## Searching crystals that contain antimony for a target maximum zone-centre phonon frequency without LO shift

Among 10 crystals that contain antimony, we look for a maximum zone-centre phonon frequency without LO shift of 541 cm⁻¹, with a tolerance of 20 cm⁻¹. The maximum zone-centre phonon frequency without LO shift is calculated with PET-MAD-S 1.6 in UPET, one crystal after another. Earlier calculations give the mean nearest-neighbour distance for every candidate, as listed here.

| candidate | structure | mean nearest-neighbour distance (Å) |
|---|---|---|
| Sr4AlSbO8 | C2/m | 2.1019 |
| Hf3W3Sb2 | R32 | 2.7183 |
| Al2InBSb4 | R3m | 2.5455 |
| InAu3Sb2 | I4/mmm | 2.7963 |
| NaSb | P4/mmm | 3.2834 |
| Al2GaIn2Sb5 | R3m | 2.7068 |
| WSbAs3 | R-3c | 2.5581 |
| AlIn2SbN2 | Imm2 | 2.1654 |
| KCdSb | P4/nmm | 3.1753 |
| CsKAgSbCl6 | P4/nmm | 2.8297 |

For crystals that contain antimony, earlier results suggest that as the mean nearest-neighbour distance rises, the maximum zone-centre phonon frequency without LO shift tends to fall. That helps in choosing which candidate to try.

First we calculate CsKAgSbCl6 and obtain 281 cm⁻¹. Too low, so we pick a smaller mean nearest-neighbour distance. For Al2InBSb4, with 2.5455 Å, we get 534 cm⁻¹. This crystal is the one we were looking for.